# Searching crystals of space group Pm that contain phosphorus for a given bulk modulus

Here 10 crystals of space group Pm that contain phosphorus are searched for a bulk modulus of 83 GPa, within 1 GPa. PBEsol runs in VASP take them one after another. Below, the formation energy of each candidate, taken from earlier calculations.

| candidate | formation energy (eV/atom) |
|---|---|
| Ga2In2SbAs2P | -0.18 |
| Al4Ga2Sb3As2P | -0.22 |
| Ga4AsP3 | -0.37 |
| GaIn3SbAs2P | -0.17 |
| Ga6Sb3As2P | -0.19 |
| Al4AsP3 | -0.54 |
| Al3GaSb2AsP | -0.25 |
| In4AsP3 | -0.19 |
| GaInAsP | -0.25 |
| Al3GaSb3P | -0.17 |

For crystals of space group Pm that contain phosphorus, a higher formation energy has mostly come with a lower bulk modulus in earlier results, and the choice uses this.

A first run on In4AsP3 returns a bulk modulus of 64 GPa. Too low. A crystal with a lower formation energy comes next: Ga4AsP3, at -0.37 eV/atom. It gives 81 GPa. The last result is below the target, so the search moves to a lower formation energy. Al4AsP3, with -0.54 eV/atom, gives 83 GPa. Done in three runs: this crystal is the one that was looked for.